We look for the biaxial strain in the (010) plane that brings the in-plane stress of Mo2Te3S (Imm2) to 1.44 GPa, within 0.20 GPa, calculating each setting with optB88-vdW in CP2K 2026.2. The settings available for the runs are -1, -0.5, +0.5 and +1 %, and no others.

The first run, at +0.5 %, gives 0.80 GPa.

So far the result is too low. We know that more stretching needs more tensile stress, so the next run uses +1 %. It gives 1.57 GPa.

This is within the tolerance, so the search ends here.

Interpolation between the runs puts the exact value of 1.44 GPa at roughly +0.916 %.